What biaxial strain in the (0001) plane brings the minimum direct gap of ScAlN2 (P3m1) to a target value

Here the goal is a minimum direct gap of 3.09 eV for ScAlN2 (P3m1), within 0.03 eV, and the setting to vary is biaxial strain in the (0001) plane. All runs use PBE in VASP. The available runs are at -4.5, -3, -1.5 and 0 %, and computing at any other setting was not possible.

At 0 %, the first calculation comes out at 3.17 eV. With the first run at the end of the range already too high, the search could only move one way. Running −3 % gave 2.88 eV.

The last two results, joined by a straight line, hit the target at roughly −0.8 %. So next is −1.5 %, giving 3.02 eV. Since −1.5 % and 0 % are adjacent settings and their results straddle 3.09 eV without either landing within tolerance, there is nothing more to try. The nearest is −1.5 %, giving 3.02 eV. Drawing a straight line between the two gives about −0.8 %.